Share of Cd replaced by Zn required for a target Debye temperature in Cd4Te2SeS (Pmm2)

The question was at which share of Cd replaced by Zn the Debye temperature of Cd4Te2SeS (Pmm2) reached 226 K, within 4 K. It was answered with PBE calculations in VASP. Runs were available for 0, 25, 50, 75 and 100 %, and only for these.

The run at 0 % came first and yielded 173 K.

The value from the first run was too low. That run had used an extreme setting, so all remaining settings lay on one side of it, and 25 % came next, giving 188 K.

The straight line through the last two points crossed the target at about 88 %. At 100 %, the nearest setting, the result was 250 K.

A linear estimate from the last two runs put the target at about 71 %. The run was made at 75 %, the closest setting available, and gave 227 K.

This lay close enough to 226 K, and the search was ended after four runs.

The runs described above are listed below in the order in which they were carried out.

```
share replaced (%)  elastic Debye temperature (K)
0                                             173
25                                            188
100                                           250
75                                            227
```